This section searches 15 crystals of space group Imm2 that contain nitrogen for a density of states near the Fermi level of 0.107 states/eV per atom, with a tolerance of 0.020 states/eV per atom. The density of states near the Fermi level is calculated for each candidate in turn, with PBEsol in Quantum ESPRESSO. The table below lists the volume per atom of every candidate, taken from earlier calculations.

| candidate | volume per atom (Å³) |
|---|---|
| Bi3N5 | 15.0 |
| Zr2NbCN2 | 11.6 |
| Hf2NbCN2 | 11.4 |
| V4Mn4N | 11.0 |
| HfTi2CN2 | 10.3 |
| Ti2NbCN2 | 9.9 |
| AlIn2As2N | 21.0 |
| WMo3N2 | 11.9 |
| Nb2CrCN2 | 10.0 |
| GaIn2SbN2 | 18.7 |
| TiTaN2 | 10.1 |
| AlIn2SbN2 | 18.8 |
| TiVMoN3 | 9.2 |
| Al3As2N | 17.8 |
| TaCrN2 | 9.3 |

Among crystals of space group Imm2 that contain nitrogen, a larger volume per atom has mostly gone with a lower density of states near the Fermi level in earlier results, and the search uses this as a guide.

The calculation for AlIn2SbN2, the first candidate, gives 0.252 states/eV per atom. To bring the value down, a crystal with a larger volume per atom is chosen: AlIn2As2N, at 21.0 Å³. It gives 0.093 states/eV per atom. Since the value is within the tolerance, this crystal is the answer, and no further crystals need to be checked.